# Choosing among gallium vacancies by their defect formation energies

We search 15 gallium vacancies for a defect formation energy of 1.76 eV, allowing 0.30 eV. The candidates are calculated one after another with PET-OMat-S+D3(BJ), using UPET.

For each candidate the maximum shift of a host atom is already known from earlier calculations:

```
candidate    crystal structure                                               defect  max. shift of a host atom (Å)
GaAl3N4                  P-43m                         Ga vacancy, cell of 31 atoms                           0.13
GaAlSb2                   P3m1           Ga vacancy (site 2 of 3), cell of 35 atoms                           0.38
GaSb               zinc blende                         Ga vacancy, cell of 31 atoms                           0.39
CsGaS2                    C2/c                         Ga vacancy, cell of 31 atoms                           0.99
GaInSeS                   P3m1  Ga vacancy (next to 1 Ga and 3 S), cell of 31 atoms                           0.67
AlGaInP3                    C2           Ga vacancy (site 1 of 2), cell of 35 atoms                           0.70
Ga3InTe4                  P3m1           Ga vacancy (site 2 of 3), cell of 31 atoms                           1.27
AlGaO3                     R32                         Ga vacancy, cell of 39 atoms                           0.34
GaInO3                     R3c                         Ga vacancy, cell of 39 atoms                           0.24
Ga3InP4                    R3m           Ga vacancy (site 3 of 3), cell of 31 atoms                           0.30
Ga3In5Se5S3                 Cm           Ga vacancy (site 1 of 3), cell of 31 atoms                           1.23
GaInCu2O4                 Pmma                         Ga vacancy, cell of 31 atoms                           0.22
Ga3AlN4                     Cm           Ga vacancy (site 3 of 6), cell of 31 atoms                           0.19
Sc3Ga2InN6                P3m1           Ga vacancy (site 1 of 2), cell of 47 atoms                           0.14
Ga4Se3S                    R3m           Ga vacancy (site 3 of 4), cell of 31 atoms                           1.20
```

The choice is guided by earlier results for gallium vacancies, in which a larger maximum shift of a host atom mostly comes with a lower defect formation energy.

We begin with the Ga vacancy in GaInSeS. Its defect formation energy comes out as 2.76 eV.

Too high. A larger maximum shift of a host atom should help, so the next candidate is the Ga vacancy in AlGaInP3, with a maximum shift of a host atom of 0.70 Å. It gives 4.20 eV.

This runs against the rule of thumb: the Ga vacancy in AlGaInP3 takes us further from the target. Other factors besides the maximum shift of a host atom play a part, so the search goes on. To bring the value down, we pick a crystal whose maximum shift of a host atom is larger: the Ga vacancy in CsGaS2, at 0.99 Å. The result is 3.87 eV.

This is too high, so the next candidate should have a larger maximum shift of a host atom: the Ga vacancy in Ga3InTe4, with 1.27 Å. It gives 1.82 eV.

Its value matches the target of 1.76 eV within the tolerance, and the search stops after four runs.